The formation energy of 9 crystals of 5 elements is calculated one candidate at a time, with PBEsol in VASP 6.6.1, until one reaches -2.7025 eV/atom within 0.1000 eV/atom.

For each candidate, the volume per atom from earlier calculations is:

| candidate | volume per atom (Å³) |
|---|---|
| MgCd3Te2SeS (Pmm2) | 29.671 |
| Sc4GaInBi2N8 (Cmmm) | 12.540 |
| Ba2Sr2ZrHf3O12 (P4mm) | 14.130 |
| ZrSiGeSnO8 (I-4) | 10.130 |
| CuAg2AuPd2Sn2 (Pm) | 16.812 |
| AlIn2BSb2As2 (Amm2) | 25.568 |
| Hf3Si2Ge2SnO16 (C2) | 9.956 |
| KCaZrBiO6 (F-43m) | 14.079 |
| ScAlGa4In2As8 (Pm) | 24.745 |

The choice is guided by earlier results for crystals of 5 elements: a larger volume per atom usually comes with a higher formation energy. The first candidate is ScAlGa4In2As8, with a formation energy of -0.3141 eV/atom. Too high. Next is a crystal with a smaller volume per atom: Sc4GaInBi2N8, at 12.540 Å³. It gives -0.6955 eV/atom. This is too high, so the next candidate has a smaller volume per atom: Hf3Si2Ge2SnO16, with 9.956 Å³. It gives -2.7352 eV/atom. That is close enough to the target, and this crystal is the one looked for.